This problem asks for the biaxial strain in the (0001) plane that brings the strain normal to the plane of Li2BiSbO6 (R3) to 0.307 %, within 0.060 %. Each run is a PBEsol calculation in VASP 6.6.1. Runs are possible at -1.6, -0.8, +0.8 and +1.6 %, and at no intermediate or other setting.

The search begins at +0.8 %, where the result is -0.302 %.

With the value too low, the choice of the next setting follows from physics: a crystal that is stretched in a plane usually gets thinner across it. The run at -0.8 % gives 0.308 %.

The target is thus met within the tolerance, and the search concludes after two runs.